This search runs through 12 crystals that contain scandium one by one. It stops at a formation energy of -0.57 eV/atom, within 0.10 eV/atom. All calculations use MACE-MPA-0 in MACE 0.3.16. Each candidate has a mean nearest-neighbour distance from earlier calculations. These are listed below.

| candidate | mean nearest-neighbour distance (Å) |
|---|---|
| ScGe4Sn3 (Pm-3m) | 2.871 |
| ScGa4Mo2 (I4/mmm) | 2.630 |
| ScAs (NiAs type) | 2.783 |
| Sc2Al4GaInO12 (P-1) | 1.846 |
| RbScSiO4 (P6_3) | 1.892 |
| LuSc2AlO6 (R3) | 2.007 |
| Gd2ScAlO6 (P4/mmm) | 2.056 |
| Sc5HfFeSb2 (Amm2) | 2.799 |
| Y2ScGaN4 (R3m) | 2.306 |
| MgSc3 (Imm2) | 3.168 |
| Sc2TiSnO7 (Cm) | 1.927 |
| LuScAlInO6 (R3) | 2.013 |

Earlier results cover crystals that contain scandium. In these, the formation energy is mostly higher where the mean nearest-neighbour distance is larger. The search uses this as a guide.

1. Candidate one is Gd2ScAlO6. Result: -3.27 eV/atom.
2. This undershoots. The search turns to ScGe4Sn3, whose mean nearest-neighbour distance is larger at 2.871 Å. The result is 0.04 eV/atom.
3. A straight line through the last two results points to a mean nearest-neighbour distance of roughly 2.721 Å. Among those left, ScAs is nearest with 2.783 Å. Its result is -1.26 eV/atom.
4. The linear estimate calls for a mean nearest-neighbour distance near 2.830 Å. The closest remaining candidate is Sc5HfFeSb2, with 2.799 Å. The result is -0.53 eV/atom.

This is the crystal sought. The search ends after four runs.